Target ionisation energy among films with (11-20) faces

HSE06@PBE calculations in GPAW 26.7.0, one candidate at a time, seek an ionisation energy of 6.937 eV (within 0.100 eV) among 15 films with (11-20) faces. All calculations use structures relaxed earlier with PBE. For each candidate, the band gap from earlier calculations is as follows.

| candidate | crystal structure | film | band gap (eV) |
|---|---|---|---|
| Mg2PCl(11-20) | P3m1 | 11.9 Å | 2.320 |
| Y2SO2(11-20) | P-3m1 | 7.6 Å | 3.725 |
| Cd2TeSe(11-20) | P3m1 | 4.5 Å | 2.863 |
| ZnCdO2(11-20) | P3m1 | 5.2 Å | 2.469 |
| InAlSb2(11-20) | R3m | 9.1 Å | 1.351 |
| Li2TaNbO6(11-20) | R-3 | 10.4 Å | 5.141 |
| BaAg2S2(11-20) | P-3m1 | 4.4 Å | 2.267 |
| InP(11-20) | wurtzite | 8.4 Å | 2.035 |
| Ca2Zn2SeS3(11-20) | P3m1 | 6.3 Å | 3.410 |
| LiTaO3(11-20) | R3c | 5.2 Å | 5.583 |
| AlGaIn2P4(11-20) | P3m1 | 8.1 Å | 2.437 |
| InGaZnO4(11-20) | R3m | 6.7 Å | 3.057 |
| NaBiTe2(11-20) | R-3m | 4.5 Å | 2.168 |
| MgZn4S5(11-20) | – | 8 Å, S at the surface | 3.742 |
| BaCO3(11-20) | R3m | 10.8 Å | 5.552 |

Among films with (11-20) faces, those with a larger band gap have mostly had a higher ionisation energy in earlier results, and the choice of candidates follows this.

1. For Ca2Zn2SeS3(11-20), the first candidate, the ionisation energy is 5.971 eV.
2. Too low, hence a larger band gap. Li2TaNbO6(11-20), at 5.141 eV, gives 8.019 eV.
3. A straight line through the last two points calls for a band gap of about 4.226 eV. MgZn4S5(11-20), whose band gap is 3.742 eV, comes nearest and gives 6.996 eV.

The result is within the tolerance, and this crystal is the one sought.